Using PBEsol in VASP, the ionisation energy was computed candidate by candidate to find, among 10 films with (001) faces that contain germanium, one at 4.67 eV within 0.10 eV. The crystal structures had been relaxed with PBE before these calculations.

Values of the band gap from earlier calculations were available for all candidates and are given below.

| candidate | crystal structure | film | band gap (eV) |
|---|---|---|---|
| Si3Ge(001) | P2/m | 6.8 Å, H-capped | 0.967 |
| SiGe4(001) | C2/m | 16.5 Å, H-capped | 0.760 |
| GeSnO4(001) | P2_1/c | 10.3 Å | 1.028 |
| SiGeO4(001) | P2_1/c | 4.7 Å | 3.960 |
| GeTe(001) | Pnma | 4.3 Å | 0.591 |
| MgGeO3(001) | C2/c | 10.3 Å | 2.019 |
| HfGeO4(001) | I4_1/a | 10.6 Å | 3.397 |
| SiGe(001) | Pmma | 11.2 Å, H-capped | 1.058 |
| GeO2(001) | P4_2/mnm | 7.3 Å | 0.405 |
| Ge(001) | P4_32_12 | 9.0 Å, H-capped | 1.281 |

Earlier results for films with (001) faces that contain germanium showed that those with a larger band gap mostly had a higher ionisation energy. This trend guided the choice of candidates.

For Ge(001), calculated first, the ionisation energy came out as 5.10 eV.

The value lay above the target, and the search moved to a smaller band gap. The candidate Si3Ge(001), with a band gap of 0.967 eV, gave 4.61 eV.

This crystal was therefore identified as the one sought, and the search ended after two runs.